The pressure is sought at which NiCuTeSe (R3m) has a volume per atom of 16.074 Å³, with a tolerance of 0.070 Å³. Calculations with PBEsol in Quantum ESPRESSO decide the question. The set of permitted settings is restricted to 0, 4, 8 and 12 GPa.

A first calculation at 12 GPa returns 15.637 Å³. The setting 4 GPa is chosen next, since the value so far is too low and pressure lowers the volume per atom. The calculation at 4 GPa gives 16.535 Å³. The linear estimate based on the last two runs is 8.1 GPa. At 8 GPa, the nearest setting available, the result is 16.038 Å³. With this result the target of 16.074 Å³ is reached within the tolerance, and the search stops.